The aim is to find which of 8 crystals with the wurtzite structure has an effective hole mass of 0.13 mₑ, within 0.01 mₑ. The effective hole mass is calculated with LDA in FLEUR MaX-R8.1, one candidate at a time. Structural relaxation was carried out in advance with PBEsol, and the values were calculated for those structures.

For each candidate, the band gap has been computed before. The following table lists these values.

| candidate | band gap (eV) |
|---|---|
| CdSe | 0.4 |
| AlP | 1.8 |
| GaN | 1.9 |
| CdS | 0.9 |
| BP | 0.9 |
| ZnS | 2.0 |
| CdTe | 0.5 |
| AgCl | 0.9 |

Among crystals with the wurtzite structure, a larger band gap has mostly gone together with a larger effective hole mass in earlier results, and the search uses this as a guide.

We begin with AlP, for which the calculation gives 0.43 mₑ. To bring the value down toward the target, we move to a smaller band gap with CdS, whose band gap is 0.9 eV. Its result is 0.28 mₑ. The value is above the target. The next candidate therefore has a smaller band gap: CdSe, at 0.4 eV, gives 0.13 mₑ. This is the crystal the search was looking for, so no further candidates need to be checked.